Which of 9 crystals of three elements has a band gap of 1.9 eV, within 0.1 eV? To answer this, candidates are calculated one after another with PBE in VASP 6.6.1.

Earlier calculations provide the formation energy of each candidate, as listed below.

| candidate | structure | formation energy (eV/atom) |
|---|---|---|
| TiIrO4 | Pmmm | −1.89 |
| AgSbF4 | R-3m | −1.82 |
| ZnNi3N | Pm-3m | −0.15 |
| Mg4Sb2O9 | P-3c1 | −2.18 |
| Y2TeS2 | I4_1md | −1.52 |
| Co2RhRu | C2/m | 0.14 |
| Mg3As2O8 | P2_1/c | −2.04 |
| Rb4AgCl5 | Immm | −1.63 |
| Ba2PbO4 | Pbam | −1.97 |

The choice was guided by earlier results for crystals of three elements, among which those with a higher formation energy mostly have a smaller band gap.

1. Rb4AgCl5 is calculated first, with a result of 2.8 eV.
2. Too high, so a crystal with a higher formation energy is tried: Y2TeS2, at −1.52 eV/atom, which gives 1.9 eV.

The search stopped here, since this crystal gives the required value within the tolerance.